The question here is which of 15 crystals with the rock-salt structure has an elastic constant C11 of 220.3 GPa, to within 20.0 GPa. I calculated the elastic constant C11 of the candidates one after another with PET-OMAD-S, using UPET.

Table 1 lists the mean nearest-neighbour distance of each candidate, taken from earlier calculations.

| candidate | mean nearest-neighbour distance (Å) |
|---|---|
| AgCl | 2.7230 |
| GaAs | 2.6533 |
| AlAs | 2.6212 |
| MgO | 2.1092 |
| NbC | 2.2260 |
| YAs | 2.8747 |
| VC | 2.0583 |
| NaBr | 2.9668 |
| InAs | 2.8280 |
| GeS | 2.6702 |
| CaO | 2.3832 |
| InTe | 3.0735 |
| ZnS | 2.5090 |
| KH | 2.8032 |
| SrSe | 3.0986 |

The choice of candidates was guided by earlier results for crystals with the rock-salt structure, in which a larger mean nearest-neighbour distance was mostly accompanied by a lower elastic constant C11.

My first calculation was for GaAs, giving 166.8 GPa. With the result too low, I selected ZnS, which has a smaller mean nearest-neighbour distance of 2.5090 Å. It yielded 151.1 GPa. For ZnS the value moved away from the target rather than toward it. The mean nearest-neighbour distance therefore does not account for everything, but I kept using it as a guide. With the result too low, I selected CaO, which has a smaller mean nearest-neighbour distance of 2.3832 Å. It yielded 217.8 GPa. The crystal thus meets the criterion, and the search was complete after three runs.